Finding the biaxial strain in the (001) plane at which TiPtSi (half-Heusler) reaches a given minimum direct gap

In this exercise, the biaxial strain in the (001) plane is varied until the minimum direct gap of TiPtSi (half-Heusler) equals 1.628 eV within 0.010 eV. The values are calculated with revPBE using SIESTA. Only the settings -2.4, -1.6, -0.8 and 0 % may be used for runs. Intermediate values are not accessible.

At 0 %, the initial run gives 1.757 eV. The first run was made at the extreme setting, and the value obtained is too high. Only settings on one side remain, so -1.6 % is taken next. It gives 1.621 eV. The result therefore meets the target within the tolerance. In total, two runs were needed.